This section looks for a longitudinal speed of sound of 5.0 km/s, to within 0.1 km/s, among 13 crystals that contain ruthenium. The longitudinal speed of sound of each candidate is computed separately with PBEsol in the unnamed plane-wave code. Each candidate's mean atomic mass is known beforehand and is given here.

\begin{tabular}{lrr}
\hline
candidate & structure & mean atomic mass (u) \\
\hline
Al2Ru3Mo3 & R32 & 81 \\
RuW2MoC4 & Pmm2 & 77 \\
CuAgIrRu & P3m1 & 116 \\
AlRu & CsCl type & 64 \\
Ru4Si3Sn & R3 & 76 \\
Al3AuRu2 & P4/mmm & 80 \\
InRuPb & Imma & 141 \\
Sc4Al3Ru & Im-3m & 45 \\
Ti2RuMoN2 & Imm2 & 53 \\
AgRu3 & Cu3Au type & 103 \\
Ru3Mo & Cu3Au type & 100 \\
Pt3Ru3W2 & P-6m2 & 157 \\
V2Ru3Ge2 & R3m & 79 \\
\hline
\end{tabular}

Since earlier results for crystals that contain ruthenium mostly pair a higher mean atomic mass with a lower longitudinal speed of sound, the candidates are chosen accordingly.

We start with Ti2RuMoN2, which gives 7.4 km/s. This is too high, so a crystal with a higher mean atomic mass is next: CuAgIrRu, with a mean atomic mass of 116 u. It gives 5.0 km/s. This result lies within the tolerance, so this crystal is the one looked for.